Here the search runs over 11 films with (10-11) faces: the aim is a surface energy of 0.222 J/m², within 0.050 J/m², and each candidate is calculated on its own with PBE in GPAW 26.7.0.

For each candidate, the mean nearest-neighbour distance has already been calculated. Those values are as follows.

```
candidate        crystal structure    film  mean nearest-neighbour distance (Å)
ZnSnO3(10-11)                  R-3   8.9 Å                               2.0037
Sc2O3(10-11)                  R-3c   8.9 Å                               2.0004
BaCd2As2(10-11)              P-3m1   7.1 Å                               2.8148
BaCd2Sb2(10-11)              P-3m1  11.2 Å                               2.9847
GeO2(10-11)                 P3_221  10.5 Å                               1.7645
TiO2(10-11)                 P3_121   3.9 Å                               1.8818
SrAg4As2(10-11)               R-3m   7.9 Å                               2.6993
Bi(10-11)                     R-3m  18.9 Å                               3.1007
Te(10-11)                   P3_121   9.5 Å                               2.8738
In2O3(10-11)                  R-3c   9.2 Å                               2.0784
Zn(10-11)                      hcp   8.3 Å                               2.6222
```

For films with (10-11) faces, past results indicate that the mean nearest-neighbour distance and the surface energy tend to move in opposite directions. A larger mean nearest-neighbour distance therefore points to a lower surface energy, which informs the next choice.

We start with Zn(10-11), which gives 0.676 J/m². To bring the value down, the next choice has a larger mean nearest-neighbour distance: BaCd2Sb2(10-11), at 2.9847 Å, giving 0.255 J/m². That settles it: this is the crystal that meets the target of 0.222 J/m².